Task: find the share of O replaced by Cl at which Ba2NbFeO6 (P4/mmm) has a lattice parameter c of 9.1658 Å ± 0.0900 Å, using r2SCAN in VASP. The available settings are 0, 4.17, 8.33 and 16.67 %, and no others.

At 4.17 %, the first result is 8.7197 Å. Since one run cannot tell which way raises the value, the next run is at 8.33 %, giving 9.1524 Å. The result is close enough to 9.1658 Å, and the search ends here.